# A beginner's guide to choosing among crystals of four elements by bulk modulus

Our question: among 10 crystals of four elements, which one has a bulk modulus of 125.57 GPa, to within 4.00 GPa? Each candidate is calculated separately with SevenNet-l3i5+D3(BJ) in SevenNet.

From earlier calculations, we already know the mean nearest-neighbour distance of each candidate. They are listed here.

| candidate | mean nearest-neighbour distance (Å) |
|---|---|
| AuAsP2S7 (C2) | 2.084 |
| Zr2SiGeO8 (I-4m2) | 1.771 |
| SiGe2Sn3N8 (Pm) | 1.875 |
| B5SbAs2P2 (Imm2) | 2.034 |
| BiSb3Te2Se4 (Pm) | 2.860 |
| Mg2GeSnO6 (Cc) | 1.879 |
| BiSbTe2Se (R3m) | 3.015 |
| Zn4SiGeO8 (I-4) | 1.785 |
| BiSbTeSe2 (R3m) | 2.912 |
| Ca8Bi3AsO2 (Amm2) | 2.640 |

Among crystals of four elements, earlier results show that the bulk modulus is mostly lower when the mean nearest-neighbour distance is larger. This guides our choice of candidate.

We start with BiSbTeSe2. The calculation gives 33.36 GPa. To bring the value up toward the target, we try AuAsP2S7, with a smaller mean nearest-neighbour distance of 2.084 Å. The result is 25.30 GPa. For AuAsP2S7 the value went the wrong way, which the rule of thumb did not predict. This shows the mean nearest-neighbour distance is only part of the story, and the search continues. Since the value falls short, we look for a smaller mean nearest-neighbour distance. Zn4SiGeO8 has 1.785 Å, and its result is 124.77 GPa. This is within the tolerance of the target, so this crystal is the one we were looking for.